At which strain along [1-100] under uniaxial stress does the volume per atom of WMoTe3S (P3m1) come to 24.32 Å³, within 0.03 Å³? I answered this with rVV10 calculations in the unnamed code. Runs can be done at -2, -1, 0, +1 and +2 % and at no other setting.

I started at -1 %, which gave 24.18 Å³.

At this point the result was too low. It is known that stretching a crystal usually gives it more volume, and that told me which side to search on. The next setting was 0 %, with a result of 24.32 Å³.

Since this lies within the tolerance, no further runs were needed. The search took two runs in total.